For YSc4GaN6 (Cmmm), the volume per atom is to be brought to 11.38 Å³, within 0.03 Å³, by varying the biaxial strain in the (010) plane. Calculations with PBEsol in the unnamed plane-wave code supply the values. Results can be obtained at -1.6, -0.8, 0, +0.8 and +1.6 %, but not at intermediate settings.

Run one is made at 0 % and gives 11.52 Å³.

So far the result is too high. It is known that stretching a crystal usually gives it more volume. The search therefore moves to -0.8 %, which gives 11.39 Å³. This meets the tolerance. The search is complete.